For TaPtSnS6 (P3m1), the volume per atom depends on the strain along [1-100] under uniaxial stress. Runs with rev-vdW-DF2 in CP2K are used to find where it equals 20.270 Å³, within 0.020 Å³. The available runs are limited to -3, -2, -1 and 0 %.

At 0 %, the calculation yields 20.381 Å³. At this stage the value is too high. Because stretching a crystal usually gives it more volume, the search moves to -2 %. The result is 20.234 Å³. The runs at -2 % and 0 % lie on either side of the target. We therefore calculate at -1 %, obtaining 20.310 Å³. No available setting meets the target of 20.270 Å³. The two neighbouring settings -2 % and -1 % give results on either side of it. Both miss the tolerance. The nearest result is that of -2 %, which gives 20.234 Å³. Linear interpolation places the target at about -1.5 %.